My question here is which of 12 crystals of space group P2/m reaches a density of 5.21 g/cm³, with a tolerance of 0.20 g/cm³. I answered it by calculating candidates one after another with PBE in VASP. For each candidate the mean atomic mass is already known. It is listed in the following table.

```
candidate    mean atomic mass (u)
HfSn3O8                      55.2
AlAgPt2Mo12                 104.8
In3Ni4Ag3                    90.3
Mg2ZnGeO4                    31.3
MgZnSi2O6                    24.2
YScAlInN4                    41.5
MnFe2Pd3                     81.0
Y4PClO4                      48.6
GaInTeSe                     97.8
Sr5SbP2O12                   40.7
EuZnAlP2                     61.3
HfCu4SnO8                    48.5
```

Among crystals of space group P2/m, a higher mean atomic mass has mostly gone together with a higher density in earlier results, and I let this guide my choice.

The first candidate is YScAlInN4, with a density of 5.78 g/cm³. Too high. The next choice is therefore Mg2ZnGeO4, with a lower mean atomic mass of 31.3 u. Its result is 4.81 g/cm³. From the last two results, a linear estimate gives a mean atomic mass of about 35.5 u for the target. The candidate left with the closest mean atomic mass is Sr5SbP2O12 (40.7 u), and it gives 5.28 g/cm³. This is the crystal I was looking for, so the search ends here, after three runs.